### Selection of crystals of four elements by density

The question was which of 13 crystals of four elements had a density of 8.7 g/cm³, within 0.2 g/cm³. The density was calculated for one candidate at a time with PET-OMAD-S in UPET.

The following table gives the known mean atomic mass of each candidate.

```
candidate,mean atomic mass (u)
Ba2LaSbO6 (R-3),63.13
LiZnPtSn (F-43m),96.53
Ga2In2AsP3 (Pmm2),67.12
CdPb3Te2Se2 (R-3m),143.39
Ge2SnPb3C2 (P3m1),113.70
Si4Ge2SnC3 (P3m1),41.23
ZrHf3Al2C2 (P3m1),88.09
AlB2AsP2 (P3m1),30.91
AlAg2Ru2As (P4mm),86.63
Al2Ga2GeO8 (C2/m),30.31
AlInB2N4 (P3m1),27.43
MgCdSeS (I2_12_12_1),61.94
ZnCd4Se3S2 (Cm),81.61
```

Earlier results for crystals of four elements showed that those with a higher mean atomic mass mostly had a higher density, and this guided the choice of candidates.

1. First, Ba2LaSbO6 was taken, giving a density of 6.5 g/cm³.
2. To raise the value, LiZnPtSn was calculated next, its mean atomic mass being 96.53 u and thus higher. The result was 10.3 g/cm³.
3. The straight line through the last two points reached the target at a mean atomic mass near 82.47 u. The next candidate was therefore ZnCd4Se3S2, whose mean atomic mass is 81.61 u. It gave 5.3 g/cm³.
4. A straight line through the last two results put the target at a mean atomic mass of about 91.76 u. Of the remaining candidates, ZrHf3Al2C2 came nearest, at 88.09 u, and it gave 8.9 g/cm³.

This was the crystal sought, and the search ended after four runs.